This page records a search for the share of Se replaced by Te at which the maximum zone-centre vibration frequency of TlBiSe2 (R-3m) comes to 138.90 cm⁻¹, with a tolerance of 0.80 cm⁻¹. All runs use PBEsol in VASP. Any answer must be taken from the settings that can actually be run, which are 0, 25, 50, 75 and 100 %.

The search begins with a run at 75 %, giving 121.24 cm⁻¹. That is too low, and a single run does not show which way to go, so a second run is made at 100 %. It gives 115.05 cm⁻¹. A linear estimate from the last two runs gives about 4 %. The nearest setting we can use is 0 %, and it yields 144.38 cm⁻¹. A straight line through the last two runs reaches the target at about 19 %. The nearest available setting is 25 %, which gives 138.37 cm⁻¹. That is within the tolerance, and the search is complete.

Here is the full list of runs from this section, in the order they were run.

```
share replaced (%)  max. vibration at Γ (cm⁻¹)
75                                      121.24
100                                     115.05
0                                       144.38
25                                      138.37
```